The task is to find the strain along [111] under uniaxial stress at which Rb2MnAgF6 (Fm-3m) has a uniaxial stress of 0.3 GPa. A deviation of 0.1 GPa is allowed. Each run is a calculation with PBEsol, done in Quantum ESPRESSO. The runs can be done at -1.6, -0.8, +0.8 and +1.6 %. No other settings are possible.

The first run is at +1.6 %. It gives 0.6 GPa. The value so far is too high. We know that more stretching needs more tensile stress. So the next setting is +0.8 %, on the side this points to. It gives 0.3 GPa. This meets the target of 0.3 GPa within the tolerance. The search took two runs.